Goal: the biaxial strain in the (001) plane at which Si3Ge3N8 (Pm) has a mean nearest-neighbour distance of 1.766 Å, within 0.001 Å. Calculations with PBE in VASP. Settings other than -3, -2, -1 and 0 % cannot be run.

Beginning at −2 %: 1.760 Å. The value is too low. Since stretching a crystal usually moves its atoms apart, the next setting is 0 %, which gives 1.772 Å.

A straight line through the last two results points to about −1.0 %. −1 % is the nearest setting and gives 1.766 Å. That meets the target of 1.766 Å within tolerance after three runs. Search complete.